Target density among crystals that contain tungsten

Using PBE in GPAW, I calculate the density of 15 crystals that contain tungsten one at a time until one gives 3.6 g/cm³ within 0.4 g/cm³.

Each candidate's mean atomic mass is known beforehand and appears below.

```json
[
  {"candidate": "TiW", "structure": "Cmme", "mean atomic mass (u)": 115.9},
  {"candidate": "W2Si3Ge", "structure": "Amm2", "mean atomic mass (u)": 87.4},
  {"candidate": "VWCl2F6", "structure": "Fm-3m", "mean atomic mass (u)": 42.0},
  {"candidate": "Al2NiW", "structure": "Heusler", "mean atomic mass (u)": 74.1},
  {"candidate": "NiW2", "structure": "fluorite", "mean atomic mass (u)": 142.1},
  {"candidate": "NbW2Mo", "structure": "Pm", "mean atomic mass (u)": 139.1},
  {"candidate": "W3Mo4", "structure": "C2/m", "mean atomic mass (u)": 133.6},
  {"candidate": "WMoSe6", "structure": "P4mm", "mean atomic mass (u)": 94.2},
  {"candidate": "Ta5WN3", "structure": "Cm", "mean atomic mass (u)": 125.6},
  {"candidate": "BaWF6", "structure": "Fm-3m", "mean atomic mass (u)": 54.4},
  {"candidate": "Ti4AlW2Sn", "structure": "R-3m", "mean atomic mass (u)": 88.1},
  {"candidate": "AlGaW4C2", "structure": "P-6m2", "mean atomic mass (u)": 107.0},
  {"candidate": "TaWS8", "structure": "P422", "mean atomic mass (u)": 62.1},
  {"candidate": "CrWN2", "structure": "I4mm", "mean atomic mass (u)": 66.0},
  {"candidate": "Ta2PtWSi2Ge2", "structure": "Pm", "mean atomic mass (u)": 117.8}
]
```

Earlier results for crystals that contain tungsten show that those with a higher mean atomic mass mostly have a higher density. I used this to choose among the candidates.

I start with NbW2Mo, whose density comes out at 14.1 g/cm³. Too high, so next comes BaWF6 with a lower mean atomic mass of 54.4 u, giving 3.7 g/cm³. This is the crystal I was looking for.